For BaNa2MgP2O8 (P-3) I wanted the biaxial strain in the (0001) plane at which the band gap reaches 6.977 eV, within 0.009 eV. I searched for it with HSE06@PBE calculations in GPAW. Before these calculations, the crystal structures were relaxed with PBE. The available settings are -2.25, -1.5, -0.75 and 0 %. No runs are possible between or beyond these values.

I started at 0 %, which gave 6.802 eV. The first run, made at the limit of the available settings, produced a value that was too low. All remaining candidates therefore lay on one side of it, and of these I took −1.5 %, which gave 6.927 eV.

A linear estimate from the last two runs points to about −2.10 %. I used −2.25 %, the closest available setting, and it gave 6.981 eV. Since this lies within the tolerance, no further runs were needed. The search took three runs in total.